Search for a target band gap among crystals of space group Cm

I go through 11 crystals of space group Cm one by one, calculating the band gap with PBE in VASP, until one is within 0.1 eV of 0.5 eV. Earlier calculations give the following formation energy for the candidates:

```
candidate    formation energy (eV/atom)
KNaAg2Se2                         -0.63
Ta3Si4Ge2C5                        0.18
ZrSi3O8                           -2.61
Pb4TeS3                           -0.48
Sc4AlInN6                         -1.35
Sb4As2PNF2                        -0.36
Li4SiGeTe6                        -0.52
Ti2Al3Cu                          -0.32
MgBeCd2Te4                        -0.49
Al4GaBN6                          -1.06
Si3Ge8Sn2Pb                        0.11
```

In earlier results for crystals of space group Cm, formation energies and band gaps mostly move in opposite directions, a higher formation energy with a smaller band gap. That guides which candidate I try.

The first crystal I calculate is ZrSi3O8, with a band gap of 4.2 eV. Too high, so next a crystal with a higher formation energy: KNaAg2Se2, at -0.63 eV/atom. It gives 0.5 eV. This is the crystal sought. Search finished after two runs.